The mean nearest-neighbour distance of BiIO (single layer) is to be brought to 2.659 Å, within 0.001 Å, by choosing the biaxial strain in its plane. The calculations use VASP 6.6.1 with LDA. Calculations can be done at 0, +0.75, +1.5 and +2.25 % and at no other setting.

Starting at +2.25 %, the result is 2.678 Å.

It is known that stretching a crystal usually moves its atoms apart. With the current value too high, the search continues at +0.75 %, which yields 2.663 Å.

A straight line through the last two runs reaches the target at about +0.35 %. The nearest setting available is 0 %, which gives 2.656 Å.

Since 0 % and +0.75 % are neighbours and their results bracket 2.659 Å without either falling within the tolerance, the search stops here. Of the two, 0 % is closer, at 2.656 Å, and a straight line between them meets the target at about +0.32 %.